The task is to find, among 11 crystals that contain aluminium, one with a band gap of 4.51 eV within 0.20 eV. Candidates are calculated one by one with LDA in CP2K 2026.2. Before these calculations, the structures had been relaxed with r2SCAN.

The mean atomic mass of the candidates, known in advance, is listed below.

| candidate | structure | mean atomic mass (u) |
|---|---|---|
| Al3InN4 | Cm | 31.5 |
| ScAl5N6 | P3m1 | 22.0 |
| Mg3Zn3Al4N8 | C2 | 27.2 |
| Ga3AlAs4 | Amm2 | 67.0 |
| MnAl | CsCl type | 41.0 |
| Sc3Al3GaBN8 | Pm | 25.5 |
| Sc2AlP3 | P-6m2 | 35.0 |
| AlIn3Cu4O8 | P2/m | 47.1 |
| Al2O3 | C2/m | 20.4 |
| AlIn4As4P | Cm | 81.7 |
| LaY5Al2O12 | Cm | 41.5 |

The search is guided by a trend seen in earlier results for crystals that contain aluminium: where the mean atomic mass is higher, the band gap is mostly smaller. Starting with Al3InN4, the result is 2.34 eV. This is too low, so the next candidate has a lower mean atomic mass: Al2O3, at 20.4 u. It gives 4.57 eV. The result lies within the tolerance, so this crystal is the one sought. The search took two runs.